So for TiO2 (I4_1/amd), we're looking for the share of Ti replaced by Zr where the mean nearest-neighbour distance comes out at 2.0032 Å, within 0.0090 Å. The runs are rigid-ion Morse, done in LAMMPS 22 Jul 2025. The choices are 0, 25, 50, 75 and 100 %. Those are the only settings we can run.

Start with 100 %. It comes out at 2.0890 Å.

The first run used the extreme setting. Its value came out too high. That leaves one direction. We try 50 % and get 1.9748 Å.

Between 50 % and 100 % the value crosses the target. So 75 % is next. It comes out at 2.0223 Å.

We cannot meet the target of 2.0032 Å with any setting. The two neighbours 50 % and 75 % bracket it. Each one misses. The closer one is 75 %, at 2.0223 Å. Straight-line interpolation gives about 65 %.